# Screening crystals that contain gold for a target mean nearest-neighbour distance

The task is to find which of 15 crystals that contain gold has a mean nearest-neighbour distance of 2.97 Å, within 0.02 Å. The mean nearest-neighbour distance is calculated for one candidate at a time with revTPSS in VASP.

Each candidate's mean atomic mass is available in advance and appears in the table below.

```
candidate     structure  mean atomic mass (u)
Ag5AuSn2           Amm2                 121.7
AuSn4              Ccce                 134.4
NbAu2            P6/mmm                 162.3
Au2Bi       cubic Laves                 201.0
InAuP2            P-4m2                  93.4
YAuAs2           P4/nmm                 108.9
MnAu3        Cu3Au type                 161.5
In2Au      antifluorite                 142.2
Au2P        cubic Laves                 141.6
Ga2Au      antifluorite                 112.1
Li2InAu           F-43m                  81.4
Au5Sn               R32                 183.9
ScAuO2         P6_3/mmc                  68.5
Zr2Au            I4/mmm                 126.5
Zn3Ni3Au2         P-4m2                  95.8
```

In crystals that contain gold, the mean nearest-neighbour distance is mostly larger when the mean atomic mass is higher, as earlier results show. The search uses this trend to pick candidates.

1. The first run, for NbAu2, yields a mean nearest-neighbour distance of 2.69 Å.
2. Since the value is below the target, a crystal with a higher mean atomic mass is chosen next. This is Au2Bi, at 201.0 u, and it gives 2.97 Å.

This crystal meets the target of 2.97 Å, found after two runs.